**Search of crystals that contain tin for a set value of band gap**

A band gap of 2.76 eV, to within 0.10 eV, is sought among 14 crystals that contain tin. Each candidate in turn is calculated with PBE in PySCF. The geometries were taken from an earlier relaxation with PBEsol.

Known values of mean atomic mass for the candidates are as follows.

```
candidate    structure  mean atomic mass (u)
Sn3Se2S           Cmmm                    91
BaSrTiSnO6        Pmmm                    49
GeSnTe2           Pmmm                   112
GeSnSeS3            P1                    61
SrTi2SnO6       P4/mmm                    40
GeSnTeSe           R3m                    99
Sr2HfSnO6         I4/m                    57
Ge5Sn2Pb3        I-4m2                   122
Si5SnC2           Amm2                    35
Ca2TiSnO6         Pmm2                    34
Ge2SnTe3            Cm                   108
EuSn3       Cu3Au type                   127
Ge2SnO6           C222                    40
LuRe6Sn6        P6/mmm                   154
```

Earlier results for crystals that contain tin show that those with a higher mean atomic mass mostly have a smaller band gap. This trend, which holds for crystals that contain tin, guides the choice of candidates.

First, LuRe6Sn6 is calculated, giving a band gap of 0.00 eV. Since the result falls short of the target, GeSnSeS3 is chosen next for its lower mean atomic mass of 61 u. Its value is 1.79 eV. This is too low, so the next candidate has a lower mean atomic mass: Ca2TiSnO6, with 34 u. It gives 2.74 eV. This is the crystal sought, as its value is close enough to 2.76 eV.